### Tuning the density of B6O (R-3m) by strain along [0001] under uniaxial stress

Search over strain along [0001] under uniaxial stress for B6O (R-3m). Target density: 2.705 g/cm³ within 0.005 g/cm³. Each run is an SCAN calculation in VASP. The choice is limited to -4.5, -3, -1.5 and 0 %. Runs at other settings are not possible.

At 0 %, the first calculation gives 2.637 g/cm³. The value so far is too low. It is known that stretching a crystal usually lowers its density. So the next setting is -3 %. It gives 2.707 g/cm³.

The target was 2.705 g/cm³. This result is within the tolerance. No further runs are needed. By interpolation, the setting for exactly 2.705 g/cm³ is about -2.91 %.